We seek, among 10 crystals of two elements, a crystal whose maximum zone-centre phonon frequency without LO shift equals 601.6 cm⁻¹ to within 20.0 cm⁻¹, calculating the maximum zone-centre phonon frequency without LO shift of each candidate in turn with UPET using PET-MAD-S 1.6.

Earlier calculations provide the bulk modulus for every candidate, as summarised below.

```
candidate   structure  bulk modulus (GPa)
YSn3       Cu3Au type               55.81
YCu         CsCl type               70.17
InN          wurtzite              139.30
RbI3           I4/mmm               12.21
Ti2N             R-3m              166.77
SiGe            P-3m1               76.91
SnP         rock salt               72.49
PbF2         fluorite               74.33
WSe3           P4/nmm               29.51
ScRu        CsCl type              128.60
```

For crystals of two elements, earlier results show that the bulk modulus and the maximum zone-centre phonon frequency without LO shift mostly rise together, with a higher bulk modulus usually coinciding with a higher maximum zone-centre phonon frequency without LO shift, and the search made use of this. Beginning with YCu, one obtains a maximum zone-centre phonon frequency without LO shift of 142.1 cm⁻¹. The value lies below the target, which points to a candidate whose bulk modulus is higher. For Ti2N, with 166.77 GPa, the result is 614.1 cm⁻¹. This crystal is therefore the one that was sought, and the search ended there.